We are looking for a crystal with a substitution energy of 0.76 eV, give or take 0.07 eV, among 10 lead-doped crystals that contain selenium. Each candidate is calculated in turn with PET-OMat-S, using UPET 0.3.1.

Earlier calculations give the following values of distance to the site's neighbours for the candidates.

```
candidate    crystal structure                                                               defect  mean distance to neighbours (Å)
Ga2Ag2TeSe3               Fmm2                                           Pb-doped, cell of 32 atoms                           2.9727
Cr2CdSe4                spinel                                           Pb-doped, cell of 28 atoms                           2.8890
VCu3Se4                  P-43m                                           Pb-doped, cell of 32 atoms                           2.8404
GaCuSe2                  I-42d  Pb-doped, −1.6% biaxial strain in the (001) plane, cell of 32 atoms                           2.8780
Al2TeSe                      –                                    Pb-doped, sheet, cell of 36 atoms                           2.8673
PdSe2                     Pa-3                                           Pb-doped, cell of 24 atoms                           2.9989
NaInSe2                   R-3m                                           Pb-doped, cell of 28 atoms                           3.0134
BiSb3Te4Se2                  –                                    Pb-doped, sheet, cell of 20 atoms                           3.1337
ScSbTe2Se                    –                                    Pb-doped, sheet, cell of 35 atoms                           3.0339
GaInCdSe4                  I-4                                           Pb-doped, cell of 35 atoms                           2.8188
```

Previous results suggest that, for lead-doped crystals that contain selenium, the substitution energy is mostly lower where the distance to the site's neighbours is larger. Candidates are picked with this in mind.

First up is Pb-doped GaInCdSe4, which gives 1.40 eV. That is too high, so a crystal with a larger distance to the site's neighbours is next: Pb-doped Cr2CdSe4, whose distance to the site's neighbours is 2.8890 Å. It gives 0.93 eV. As the result is above the target, the next candidate should have a larger distance to the site's neighbours. Pb-doped Ga2Ag2TeSe3, at 2.9727 Å, comes out at 0.77 eV. That is the one. Three runs in all.